We seek, among 10 crystals of space group R3m that contain carbon, one whose shear modulus is 44.23 GPa within 4.00 GPa, calculating the shear modulus of one candidate at a time with PET-OMat-S in UPET.

Volume per atom of the candidates, from earlier calculations:

| candidate | volume per atom (Å³) |
|---|---|
| TiCrCN | 9.4 |
| VInC2 | 14.1 |
| HfSiC2 | 13.3 |
| HfTi3C3N | 10.7 |
| HfNbSiC | 15.0 |
| MgSnTeC | 23.5 |
| VAlSiC | 12.0 |
| HfCrCN | 10.6 |
| TaGeC2 | 13.4 |
| VSiC2 | 11.1 |

The choice is guided by earlier results for crystals of space group R3m that contain carbon, in which those with a larger volume per atom mostly have a lower shear modulus. The first candidate is HfTi3C3N. Its shear modulus: 168.70 GPa. The result exceeds the target. Next: HfNbSiC, whose volume per atom is larger (15.0 Å³). Result: 45.33 GPa. The target is 44.23 GPa, and this crystal meets it. Total: two runs.